## Finding the biaxial strain in its plane that sets the mean nearest-neighbour distance of Bi2S3 (single layer)

We ask at which biaxial strain in its plane the mean nearest-neighbour distance of Bi2S3 (single layer) reaches 2.7411 Å, within 0.0010 Å. LDA calculations in GPAW answer this. Calculations are available only at -2, -1, 0, +1 and +2 %.

A first run at 0 % yields 2.7445 Å. Because stretching a crystal usually moves its atoms apart, a result that is too high points to −2 %. That setting gives 2.7300 Å. Since the target lies between the runs at −2 % and 0 %, we choose −1 %. It gives 2.7371 Å. Between the neighbouring settings −1 % and 0 %, the result passes through the target of 2.7411 Å. Neither setting is within the tolerance. The nearest result is 2.7445 Å at 0 %. By linear interpolation, the target would be reached at about −0.5 %.

Below, the runs appear in the order in which they were carried out.

\begin{tabular}{lr}
\hline
strain (\%) & mean nearest-neighbour distance (Å) \\
\hline
0 & 2.7445 \\
-2 & 2.7300 \\
-1 & 2.7371 \\
\hline
\end{tabular}